## Searching crystals of space group Fm-3m for a given maximum atomic spin moment

The goal is to find, among 9 crystals of space group Fm-3m, a crystal whose maximum atomic spin moment is 2.81 μB to within 0.20 μB. The maximum atomic spin moment was computed with PBE+U in VASP, candidate by candidate. The table below lists the volume per atom of each candidate, as known from earlier calculations.

```
candidate     volume per atom (Å³)
Gd6Ga8Rh7Sn8                  20.0
Eu6Mg23Si                     27.2
Rb2TlFeF6                     19.7
K2CoNiF6                      13.7
Hf3CoO4F6                     11.0
K2TlFeF6                      19.2
MnCu6O8                       12.9
Cs2TlFeF6                     20.6
Eu3Cd8Pd4                     22.8
```

Among crystals of space group Fm-3m, the earlier data show volume per atom and maximum atomic spin moment mostly rising together: a larger volume per atom usually means a larger maximum atomic spin moment. The choice of candidates follows that.

Starting with K2TlFeF6, the calculated maximum atomic spin moment is 4.40 μB. That's above the target. Next is K2CoNiF6, whose volume per atom is smaller at 13.7 Å³, and it gives 2.77 μB. It's within the tolerance, so this is the one. Total: two runs.